The question here is at which biaxial strain in the (001) plane the density of LaTiAlPbO6 (P4_2/mmc) reaches 7.797 g/cm³, within 0.010 g/cm³. We answer it with PBEsol calculations in VASP 6.6.1. The settings we can run are -3, -2, -1 and 0 %, and those are the only ones available to us.

We begin at -1 %, which gives 7.615 g/cm³. Here the physics tells us where to go: stretching a crystal usually lowers its density. Our value is too low, so we step to -2 % and get 7.704 g/cm³. The linear estimate from the last two runs is about -3.0 %. We take -3 %, the nearest setting we have, which gives 7.793 g/cm³. That is within the tolerance, and the search stops after three runs.